## Which of the crystals of four elements has the wanted minimum direct gap

This search goes through 12 crystals of four elements for a minimum direct gap of 1.495 eV, within 0.200 eV. r2SCAN calculations in VASP treat one candidate at a time.

From earlier calculations, the mean nearest-neighbour distance is known for every candidate:

```
candidate	mean nearest-neighbour distance (Å)
Ga3AgAs2Te2 (P-4m2)	2.55
HfAl2SnO6 (P4/mmm)	1.97
NaMg4As2P (P4/mmm)	2.73
Ba2SrTi3O9 (P-3m1)	2.15
In3BAs2P2 (Pmm2)	2.32
BaSrZr2O6 (I-42m)	2.22
Mg3HgSe2S2 (Pmm2)	2.50
YAgTeS (Pmm2)	2.67
Mg3HgSeS3 (P3m1)	2.49
Zr2SbAs3S12 (Pm)	2.24
SrCa2P2O8 (R-3m)	1.74
AlGaIn2As4 (P-4m2)	2.52
```

Earlier results for crystals of four elements suggest that a larger mean nearest-neighbour distance usually comes with a smaller minimum direct gap. The search uses this. The first candidate is BaSrZr2O6, with a minimum direct gap of 4.050 eV. The result exceeds the target, so a crystal with a larger mean nearest-neighbour distance follows. YAgTeS, with 2.67 Å, gives 0.893 eV. A linear estimate from the last two results gives a mean nearest-neighbour distance of about 2.58 Å. The closest remaining candidate is Ga3AgAs2Te2, with 2.55 Å. It gives 0.243 eV. Contrary to the guide, Ga3AgAs2Te2 moves the result away from the target. Other factors besides the mean nearest-neighbour distance matter here. The search continues. Since the value is too low, Zr2SbAs3S12 is tried next for its smaller mean nearest-neighbour distance of 2.24 Å. It gives 1.377 eV. A match. Search finished after four runs.